We need the pressure that brings the volume per atom of NbS (NiAs type) to 15.114 Å³, within 0.040 Å³. Runs are made with PET-MAD-S 1.6 in UPET. The run grid is fixed at 0, 2.5, 5 and 7.5 GPa. Points between these settings cannot be run.

The first run is at 5 GPa. It gives 15.223 Å³. The value so far is too high. Since pressure lowers the volume per atom, the next setting is 7.5 GPa. It gives 15.026 Å³. No available setting hits the target. 15.114 Å³ lies between the results of the adjacent settings 5 GPa and 7.5 GPa, and both are outside the tolerance. The nearer one is 7.5 GPa, at 15.026 Å³. A linear estimate places the target at about 6.4 GPa.